# Uniaxial stress of WSiGe (Cm) as a function of strain along [001] under uniaxial stress

The aim is to find the strain along [001] under uniaxial stress for which WSiGe (Cm) has a uniaxial stress of −1.986 GPa, with a tolerance of 0.500 GPa. Each run is a calculation with PET-OMat-S in UPET. Keep in mind that runs exist for -1.6, -0.8, +0.8 and +1.6 % only.

Starting at −1.6 %, we obtain −4.903 GPa.

We know that more stretching needs more tensile stress. With the value too low, the next run uses +0.8 % and gives 2.551 GPa.

A straight line through the last two runs reaches the target at about −0.66 %. The nearest setting available is −0.8 %, which gives −2.298 GPa.

This meets the target within the tolerance. In total the search took three runs.